# Selection from crystals of space group Immm by net spin moment per atom

Which of 11 crystals of space group Immm has a net spin moment per atom of 0.29 μB, within 0.07 μB, is examined here with PBEsol in Quantum ESPRESSO, the net spin moment per atom being calculated for one candidate at a time. As a starting point, the mean nearest-neighbour distance of each candidate, as determined in earlier calculations, is shown below.

| candidate | mean nearest-neighbour distance (Å) |
|---|---|
| Mn2CoO3 | 2.1206 |
| Co2Pd | 2.4869 |
| Mn2CrSe3 | 2.6038 |
| RuGe3O8 | 1.9006 |
| Co2NiCu2 | 2.4464 |
| K5NaMnCl8 | 2.7825 |
| RuSi3O8 | 1.7933 |
| Co2Rh | 2.5139 |
| Sc3FeC4 | 1.8587 |
| Ni2Pt | 2.5361 |
| TiNbV2O8 | 1.9446 |

The choice of candidates was guided by earlier results for crystals of space group Immm, according to which those with a larger mean nearest-neighbour distance mostly show a larger net spin moment per atom.

The search is begun with Mn2CrSe3, giving 2.12 μB.

This result is too high, so a crystal with a smaller mean nearest-neighbour distance is taken next: RuSi3O8, with a mean nearest-neighbour distance of 1.7933 Å. It gives 0.14 μB.

The last two results, joined by a straight line, indicate a mean nearest-neighbour distance of approximately 1.8547 Å. The candidate closest to this, Sc3FeC4 (1.8587 Å), gives 0.06 μB.

Against the expected trend, Sc3FeC4 gives a value further from the target. Evidently the mean nearest-neighbour distance is not the sole factor, and further candidates are examined. To raise the result, a crystal with a larger mean nearest-neighbour distance is selected: RuGe3O8 (1.9006 Å). Its calculation yields 0.16 μB.

The result lies below the target. Accordingly, TiNbV2O8, whose mean nearest-neighbour distance of 1.9446 Å is larger, is calculated next and gives 0.25 μB.

The target of 0.29 μB is reached within the tolerance, and the search was completed after five runs with this crystal.